**Search among crystals that contain zirconium for a given volume per atom**

Goal: a volume per atom of 13.903 Å³, within 0.400 Å³, among 10 crystals that contain zirconium. One candidate per run, calculated with PBE in CP2K.

The mean atomic mass is available for all candidates beforehand:

```
candidate   structure  mean atomic mass (u)
ZrHfPb2O6         R3m                  78.0
ZrVB2          P4/mmm                  40.9
Zr3PtSi4           Pm                  72.6
ZrO2           Pca2_1                  41.1
ZrVSiN            R3m                  46.1
Zr2InTlO6        Amm2                  59.8
ZrTiGe2          Amm2                  71.1
Ba3ZrTi2O9       Pmm2                  49.5
Zr4Hf3Ge         Pmm2                 121.6
ZrSiO4           Cmmm                  30.6
```

In earlier results on crystals that contain zirconium, mean atomic masses and volumes per atom mostly rise together, a higher mean atomic mass going with a larger volume per atom. The search relies on this. The first candidate is ZrSiO4, with a volume per atom of 10.618 Å³. Since the value is too low, the next candidate is Ba3ZrTi2O9, whose mean atomic mass is higher (49.5 u). Result: 14.213 Å³. With this crystal the target 13.903 Å³ is met, and the search ends after two runs.